## Matching a target minimum direct gap among crystals that contain oxygen

We look for a minimum direct gap of 1.5 eV, within 0.1 eV, among 12 crystals that contain oxygen. Each candidate is calculated in turn with HSEsol in VASP. Structural relaxation was done first, with PBE, and the calculations here were run on the resulting structures.

The mean atomic mass of each candidate is already known and is listed below.

```
candidate,mean atomic mass (u)
SnO2 (Fd-3m),50.2
Sr3HfTi2O9 (P4/mmm),45.4
TiO2 (rutile),26.6
Zr3TiO8 (Amm2),37.5
ScIn3O6 (P-3m1),48.5
HfWO5 (Cc),63.2
PbTiO3 (cubic perovskite),60.6
TaNbO5 (Imma),50.6
LuScBi2O6 (P3m1),73.4
Zr3HfO8 (P2),48.3
SiO2 (P3_221),20.0
Ba4NaSb3O (I4/mcm),106.0
```

Among crystals that contain oxygen, a higher mean atomic mass has mostly gone with a smaller minimum direct gap in earlier results. The search uses this to pick candidates.

For Zr3HfO8, the first candidate, the result is 5.9 eV.

Too high, so a higher mean atomic mass is wanted next. Ba4NaSb3O, with 106.0 u, gives 1.5 eV.

This crystal is the one that was looked for, so the search stops here.